The biaxial strain in the (001) plane at which the density of Zn2TeS (P-4m2) reaches 5.31 g/cm³, within 0.01 g/cm³, is sought by calculations with PET-OMAD-S in UPET. Runs are possible only at the following settings: -3, -2, -1 and 0 %.

At 0 %, a value of 5.16 g/cm³ is obtained in the first run. Because stretching a crystal usually lowers its density, and the value so far is too low, the search was moved to -1 %. A value of 5.21 g/cm³ was found. By linear estimate, the target should be reached at about -3.0 %. The next run is therefore made at -3 %, which gives 5.30 g/cm³. This meets the target: at -3 %, a value of 5.30 g/cm³ is obtained.